**Search over biaxial strain in the (001) plane for a chosen volume per atom of NaLiPd6 (C2/m)**

This search looks for the biaxial strain in the (001) plane at which the volume per atom of NaLiPd6 (C2/m) equals 14.492 Å³ within 0.020 Å³. Each run is a PBEsol calculation in VASP 6.6.1. The available settings are -2, -1, 0, +1 and +2 %. I cannot run the calculation at any other value.

The first run, at 0 %, gives 14.646 Å³. At this point the result was too high. It is known that stretching a crystal usually gives it more volume, so the next run used -1 % and gave 14.535 Å³. The direction was right, but the step fell short, so the next run is at -2 %. It yields 14.423 Å³. The search ends without a match. The target of 14.492 Å³ lies between the results for -2 % and -1 %, two neighbouring settings, but neither result is within the tolerance. The closest is -1 %, with 14.535 Å³. A straight line between the two results reaches the target at about -1.4 %.